This workflow looks for the pressure that brings the lattice parameter c of CoNiPt2Si2 (R3m) to 18.3429 Å, allowing a deviation of 0.0600 Å, and answers the question with rev-vdW-DF2 calculations in CP2K. The available settings are 0, 5, 10 and 20 GPa, and runs at any other setting are not possible.

The search begins at 5 GPa, where the calculation gives 19.1729 Å. The value obtained so far is too high. Because pressure usually shortens the lattice parameters, the search moves to 10 GPa, which gives 18.8738 Å. A straight line through the last two runs reaches the target at about 18.9 GPa. The nearest available setting is 20 GPa, which gives 18.3585 Å. The result is within the tolerance, so the workflow accepts it and stops the search.